The share of Mg replaced by Li required for Mg4ZnO5 (C2/m) to have a lattice parameter b of 2.9694 Å, within a tolerance of 0.0009 Å, is found through a series of PBEsol calculations in VASP. Runs can be carried out at 0, 8.33, 12.5 and 25 %, and at no other setting.

Starting at 0 %, the calculation returns 2.9885 Å. The value from the first run, made at the end of the available range, is too high. The search accordingly moves to the settings that remain on one side, beginning with 12.5 %, which gives 2.9725 Å. Continuing in the same direction, the next run at 25 % gives 2.9696 Å. This value lies within the tolerance of the target, so the search stops here.

The runs are summarized below in the sequence in which they were made.

```
share replaced (%),b (Å)
0,2.9885
12.5,2.9725
25,2.9696
```